Which of the crystals that contain aluminium has the required formation energy?

Which of 14 crystals that contain aluminium has a formation energy of -0.5352 eV/atom, to within 0.0900 eV/atom? The formation energy is calculated with r2SCAN in VASP, one candidate at a time.

The following table lists the mean nearest-neighbour distance of the candidates, as found in earlier calculations.

```
candidate   structure  mean nearest-neighbour distance (Å)
YScAlInN4        P2/m                               2.2031
TiAl3N4         Pm-3m                               2.0539
Al4RuMo          Cmmm                               2.6256
AlIn2As2P       I-4m2                               2.5164
TaNbAl12W2       Pmmm                               2.6922
CsRbAl2Cl6      F-43m                               2.6672
Al4Sb3P          Pmm2                               2.5309
Al2In3Sb5        Imm2                               2.7326
NbAlPb2O6        Amm2                               2.0352
Al2GaInP4          Pm                               2.3821
Ca2AlBiO6       Fm-3m                               2.0718
Mg2AlTl         F-43m                               3.0680
Ti6AlSn         P-3m1                               2.8510
Al3Pt2          P-3m1                               2.5107
```

For crystals that contain aluminium, earlier results indicate that the formation energy is mostly higher where the mean nearest-neighbour distance is larger. We let this steer the search.

For the first candidate, Al3Pt2, we obtain a formation energy of -1.0961 eV/atom. The target has not been reached, and so the next choice is TaNbAl12W2, with a larger mean nearest-neighbour distance (2.6922 Å). This gives -0.2884 eV/atom. The straight line through the last pair of results reaches the target at a mean nearest-neighbour distance of about 2.6367 Å. We therefore take Al4RuMo, whose mean nearest-neighbour distance is 2.6256 Å, and find -0.3905 eV/atom. Drawing a straight line through the two most recent results, we expect the target near a mean nearest-neighbour distance of 2.5312 Å. The closest remaining candidate is Al4Sb3P, at 2.5309 Å, which yields -0.3343 eV/atom. The value for Al4Sb3P lies further from the target than before. The mean nearest-neighbour distance is evidently not all that counts, and we proceed. Since the value is too high, we choose AlIn2As2P, with a smaller mean nearest-neighbour distance of 2.5164 Å, and obtain -0.4549 eV/atom. This is the crystal we were looking for, so the search ends here.